Aim: find which of 10 sheets that contain molybdenum reaches an ionisation energy of 5.72 eV, give or take 0.08 eV. Method rev-vdW-DF2, program Quantum ESPRESSO, one crystal at a time. For each candidate the mean nearest-neighbour distance is already known from earlier calculations, as follows.

| candidate | form | mean nearest-neighbour distance (Å) |
|---|---|---|
| Mo2Te3Se | 2 layers | 2.6392 |
| MoS2 | 2 layers | 2.4089 |
| WMoTe4 | single layer | 2.7373 |
| MoTeSe | single layer | 2.6100 |
| MoSe2 | turned 180°, Se over Se | 2.5354 |
| WMoS4 | 2 layers | 2.4117 |
| MoBr2O2 | 2 layers | 2.0374 |
| WMoSe4 | 2 layers | 2.5384 |
| MoTe2 | turned 180°, Te over a hollow | 2.7321 |
| MoO3 | single layer | 1.7669 |

I go by a trend from earlier results for sheets that contain molybdenum: the ones with a larger mean nearest-neighbour distance mostly have a lower ionisation energy. First candidate: MoTe2. Its ionisation energy comes out as 5.12 eV. That is below the target. I move to a smaller mean nearest-neighbour distance and take WMoSe4 (2.5384 Å), which gives 5.32 eV. Taking the last two results as a straight line, the target lies at a mean nearest-neighbour distance near 2.1510 Å, so I calculate MoBr2O2 (2.0374 Å) next: 7.02 eV. Drawing a straight line through the last two points, I expect the target near a mean nearest-neighbour distance of 2.4205 Å. I take WMoS4 (2.4117 Å) and get 5.65 eV. It matches 5.72 eV within the tolerance, so this is the crystal I wanted.